### Searching crystals of two elements for a target mean nearest-neighbour distance

Our goal is a mean nearest-neighbour distance of 1.9210 Å, within 0.0300 Å, among 11 crystals of two elements. We run LDA in GPAW 26.7.0 on one candidate at a time.

The following table gives the known mean atomic mass for each candidate.

| candidate | structure | mean atomic mass (u) |
|---|---|---|
| InP | zinc blende | 72.9 |
| InSb | P4/nmm | 118.3 |
| Ag2Se | Cmcm | 98.2 |
| AlRu | CsCl type | 64.0 |
| Mg2Ge | antifluorite | 40.4 |
| Ta3Au | Pm-3n | 185.0 |
| NbO2 | rutile | 41.6 |
| SrGe2 | CdI2 type | 77.6 |
| GeC7 | P-43m | 19.6 |
| CuO | P4_2/mmc | 39.8 |
| Ge7Pb | Pmm2 | 89.5 |

For crystals of two elements, earlier results suggest that the mean atomic mass and the mean nearest-neighbour distance rise together: a higher mean atomic mass mostly means a larger mean nearest-neighbour distance. The choice of candidate follows this rule. First we calculate Ta3Au and get 2.6473 Å. The value is above the target, so we go to a lower mean atomic mass. Ge7Pb, with 89.5 u, gives 2.4675 Å. Since the result is too high, the next candidate should have a lower mean atomic mass. We take GeC7 (19.6 u) and get 1.6338 Å. A straight line through the last two results puts the target at a mean atomic mass of about 43.7 u. Among the remaining candidates, NbO2 comes nearest (41.6 u), and it gives 1.9893 Å. A linear estimate from the last two results points to a mean atomic mass of roughly 37.4 u. The closest candidate left is CuO, at 39.8 u, which gives 1.9106 Å. This crystal meets the target of 1.9210 Å within the tolerance, so we stop after five runs.